## Biaxial strain in the (0001) plane needed for a target mean nearest-neighbour distance in Cd2HgSeS2 (P3m1)

Target: a mean nearest-neighbour distance of 2.600 Å for Cd2HgSeS2 (P3m1), within 0.001 Å. Setting varied: biaxial strain in the (0001) plane. Method: PBE in VASP 6.6.1. Values are available at -0.8, 0, +0.8 and +1.6 %. Other settings have no entries.

The search begins at +1.6 %, with a result of 2.611 Å.

The last value was too high. It is known that stretching a crystal usually moves its atoms apart. The next run therefore uses +0.8 %, and the result is 2.606 Å.

Drawing a straight line through the last two results puts the target near -0.16 %. The closest setting we can use is 0 %. The result is 2.600 Å.

This matches the target of 2.600 Å within the tolerance. The search stops after three runs.